The aim is to find which of 13 crystals that contain tin has a formation energy of −0.5000 eV/atom, within 0.0900 eV/atom. The formation energy is calculated for one candidate at a time, with MS2 in VASP 6.6.1. Earlier calculations give the volume per atom of every candidate. These values are collected in the table below.

```
candidate	structure	volume per atom (Å³)
Ge5Sn3	P3m1	27.195
SnPbO3	P4mm	13.611
CdSnSe2	P4/mmm	24.457
TiSnPb2O6	Fm-3m	12.729
CaSn2PbO6	P4/mmm	13.217
Hf2SiSnO8	P2	10.761
Sn3N4	P6_3/m	16.642
SnPb3	I-42d	29.872
Si4Ge4SnC	R3m	20.370
Pt3Sn	Cu3Au type	15.901
CsSnBrCl2	P4/mmm	36.139
SnSe	rock salt	26.640
CaGeSn2O6	P4/mmm	12.940
```

The choice of candidates rests on earlier results for crystals that contain tin. In these, the formation energy is mostly higher where the volume per atom is larger. The first calculation is for SnPbO3. It yields a formation energy of −1.5978 eV/atom. A result that is too low calls for a larger volume per atom. The candidate Si4Ge4SnC has 20.370 Å³. It yields 0.3353 eV/atom. A straight line through the last two points indicates a volume per atom of about 17.449 Å³, and Sn3N4, whose volume per atom of 16.642 Å³ is the nearest among the rest, returns 0.2018 eV/atom. Since the result is too high, Pt3Sn is chosen next for its smaller volume per atom of 15.901 Å³. It yields −0.4533 eV/atom. The target was −0.5000 eV/atom, and this result lies within the tolerance. This crystal is therefore the one that was sought.